**Screening crystals of three elements for a target minimum direct gap**

Which of 10 crystals of three elements has a minimum direct gap of 3.6 eV within 0.1 eV? The minimum direct gap is calculated with rev-vdW-DF2 in CP2K, one candidate at a time. Before the calculations, each structure was relaxed with PBEsol.

The mean atomic mass of each candidate is already known:

| candidate | structure | mean atomic mass (u) |
|---|---|---|
| HfNiSi | half-Heusler | 88.42 |
| MgTiO3 | R-3 | 24.03 |
| Hf5GeN8 | Pm | 76.94 |
| CdTiO3 | R-3 | 41.65 |
| Al3InN4 | Pm | 31.47 |
| ZrHf2N4 | R3m | 72.03 |
| BaZn2F6 | P-3m1 | 42.45 |
| Y2Si2O7 | P2_1/c | 31.45 |
| GaInP2 | I-42d | 61.62 |
| Sc2AlN3 | Immm | 26.49 |

Among crystals of three elements, a higher mean atomic mass has mostly gone with a smaller minimum direct gap in earlier results. The choice is guided by this. The search begins with GaInP2, with a minimum direct gap of 1.0 eV. Being too low, the result calls for a lower mean atomic mass. MgTiO3, with 24.03 u, gives 3.6 eV. This result is within tolerance of the target, so this is the crystal sought.